**Matching a prescribed electron affinity within a set of films that contain iodine**

Which of 8 films that contain iodine has an electron affinity of 3.94 eV, within 0.07 eV? We calculate electron affinity for one candidate at a time, at the LDA level with CP2K.

For each candidate, the band gap from earlier calculations is shown below.

```
candidate,crystal structure,film,band gap (eV)
KI(001),–,"8 Å, K at the surface",3.6
TlI(001),–,"8 Å, Tl at the surface",2.9
Hg2AsI(11-20),R3m,8.9 Å,1.2
Ca2IN(11-20),R-3m,5.6 Å,0.6
RbI(001),–,"8 Å, Rb at the surface",3.6
CsI(001),–,"8 Å, Cs at the surface",3.9
In2IBr(010),Amm2,7.0 Å,1.3
CsICl2(11-20),R-3m,12.0 Å,1.9
```

Guided by earlier results for films that contain iodine, in which a larger band gap mostly accompanies a smaller electron affinity, the search picks candidates accordingly.

For Hg2AsI(11-20), the first candidate, the calculated electron affinity is 4.11 eV. Since the value is too high, In2IBr(010) is tried next, having a larger band gap of 1.3 eV. It yields 3.95 eV. This identifies the crystal sought, which concludes the search.